# Which biaxial strain in the (001) plane brings the volume per atom of FeCoCuAu (Pmm2) to its target value

Using EAM in LAMMPS, we searched for the biaxial strain in the (001) plane that brings the volume per atom of FeCoCuAu (Pmm2) to 12.73 Å³, with a tolerance of 0.01 Å³. The set of settings we were able to run comprises -1.6, -0.8, 0, +0.8 and +1.6 % and nothing else.

The search opened with a run at -1.6 %, which gave 12.67 Å³.

Since stretching a crystal usually gives it more volume, and the value found so far was too low, the search shifted to 0 %, where the result was 12.70 Å³.

A linear estimate from the latest two points places the target at roughly +1.60 %, and the run at the nearest setting, +1.6 %, returned 12.78 Å³.

From a linear estimate based on the last two runs we expected the target at about +0.60 %, so we ran at +0.8 %, the closest setting available, and obtained 12.73 Å³.

The result matches the target of 12.73 Å³ within the tolerance, and with four runs made the search was finished.